The question here is which shear strain between [110] and [001] sets the mean nearest-neighbour distance of Mo (bcc) to 2.7282 Å, within 0.0010 Å, and we answer it with r2SCAN calculations in the unnamed code. Calculations are possible at 0, +0.75, +1.5 and +2.25 % and at no intermediate or further settings.

A first calculation at +0.75 % gives 2.7192 Å.

Since the result is too low and one run does not fix the direction, a second run follows at +2.25 %. It gives 2.6999 Å.

A straight line through the two latest results crosses the target near +0.05 %. We therefore calculate at 0 %, the nearest setting, and get 2.7289 Å.

The result meets the target within the tolerance, and the search stops after three runs.